# NiCu4Ag2 (I4mm): locating a target mean nearest-neighbour distance as a function of pressure

This search addresses the pressure at which NiCu4Ag2 (I4mm) attains a mean nearest-neighbour distance of 2.498 Å (tolerance 0.004 Å), using VASP 6.6.1 at the PBEsol level. Runs could be performed at 0, 4, 8, 12 and 16 GPa only.

The search is started at 0 GPa, where 2.507 Å is obtained. The current value was too high. Given that pressure usually brings the atoms closer together, a run at 8 GPa was carried out, and 2.470 Å was found. Since the target lies between the results at 0 GPa and 8 GPa, a run at 4 GPa is performed next, yielding 2.488 Å. No setting meets the tolerance. The neighbouring settings 0 GPa and 4 GPa give results either side of the target of 2.498 Å, but neither lies close enough. The nearer is 0 GPa, with 2.507 Å, and a straight line between the two results reaches 2.498 Å at about 1.9 GPa.